Strain along [110] under uniaxial stress as a control parameter for the minimum optical phonon frequency of FeNi (P4/mmm)

At which strain along [110] under uniaxial stress does the minimum optical phonon frequency of FeNi (P4/mmm) reach 192 cm⁻¹, within 1 cm⁻¹? This section answers the question with PET-OMat-S calculations in UPET. Calculations are available only at -3, -2, -1 and 0 %.

A first calculation at 0 % yields 203 cm⁻¹. A value that is too high at the extreme setting of the range leaves only one direction open. The search continued with -1 % and obtained 200 cm⁻¹. A linear estimate from the last two runs places the target near -3.7 %. The closest setting that can be used is -3 %, and it yields 192 cm⁻¹. This satisfies the tolerance around the target 192 cm⁻¹, and the search concludes after three runs.